The target is a transverse speed of sound of 3.63 km/s, with a tolerance of 0.08 km/s, and the candidates are 15 crystals of two elements. Their transverse speed of sound is calculated one by one with PET-OMat-S in UPET.

The mean nearest-neighbour distance of each candidate, known from earlier calculations, is listed in the table below.

```
candidate    structure  mean nearest-neighbour distance (Å)
Al2Co        CdI2 type                               2.4593
Nb3Al            Pm-3n                               2.6834
Nb7Fe6            R-3m                               2.5827
IrSn            P6/mmm                               2.7634
La5Sn3        P6_3/mcm                               3.3131
CoBi         NiAs type                               2.6862
Ni3Pd             Pmmn                               2.5047
Al2Se3            R-3c                               2.5513
Co2Ag        CdI2 type                               2.4868
NiN        zinc blende                               1.8692
YO           rock salt                               2.4062
Al3Ga             Cmmm                               2.8729
Ru3Ge       Cu3Au type                               2.7173
Hf3Mn           P4/mmm                               2.8307
OsO3         ReO3 type                               1.8862
```

The choice was guided by a trend seen in earlier results for crystals of two elements, namely that a larger mean nearest-neighbour distance mostly comes with a lower transverse speed of sound.

1. As a starting point, Hf3Mn is calculated, giving a transverse speed of sound of 1.76 km/s.
2. The value falls short of the target, and the search therefore moves to a smaller mean nearest-neighbour distance. For OsO3, with a mean nearest-neighbour distance of 1.8862 Å, the result is 4.04 km/s.
3. This is too high, so a crystal with a larger mean nearest-neighbour distance is tried next: Al2Co, whose mean nearest-neighbour distance is 2.4593 Å. It gives 3.34 km/s.
4. This is too low, so a crystal with a smaller mean nearest-neighbour distance is tried next: YO, whose mean nearest-neighbour distance is 2.4062 Å. It gives 3.65 km/s.

With this result the search is complete: this crystal is the one that was looked for, and it took four runs to find it.